Using SCAN in GPAW 26.7.0, I searched for the strain along [111] under uniaxial stress at which Li3Sb (Fm-3m) has a band gap of 1.025 eV, with a tolerance of 0.004 eV. Before these calculations, the structures were relaxed using a different method, r2SCAN. Because the available runs cover just -2.25, -1.5, -0.75 and 0 %, the question can only be answered to the resolution of these settings.

The first run, at −0.75 %, gives 1.009 eV. Since this is too low and a single run gives no direction, a second run followed at 0 %, giving 1.027 eV. This is close enough to 1.025 eV to meet the tolerance, and so the search ended. If the runs are interpolated, a value of exactly 1.025 eV would occur at roughly −0.083 %.